The goal here is to find, among 11 single layers, one with an effective electron mass of 0.49 mₑ, within 0.06 mₑ. Candidates were calculated one after another with PBEsol in VASP 6.6.1. Previous calculations already provide the band gap for all candidates. They are collected in the table.

| candidate | band gap (eV) |
|---|---|
| Sb2AsPO8 | 3.421 |
| MgTiO3 | 3.491 |
| HgSbS3 | 1.254 |
| W2Se3O | 1.341 |
| Ga3H2N3 | 1.001 |
| WMoO4 | 1.163 |
| HgSbSe3 | 0.557 |
| ZnPbCl6 | 1.776 |
| Mo4Te4Se3S | 1.379 |
| Hf2SnS5O | 1.085 |
| Sn3SO6 | 2.174 |

Earlier results for single layers show that those with a larger band gap mostly have a larger effective electron mass. This guides the choice of the next candidate.

First in line is W2Se3O. Its effective electron mass is 0.76 mₑ. That is too high, so a crystal with a smaller band gap comes next: Ga3H2N3, with a band gap of 1.001 eV. It gives 0.47 mₑ. With 0.47 mₑ, Ga3H2N3 lies within tolerance, so the search ends after two runs.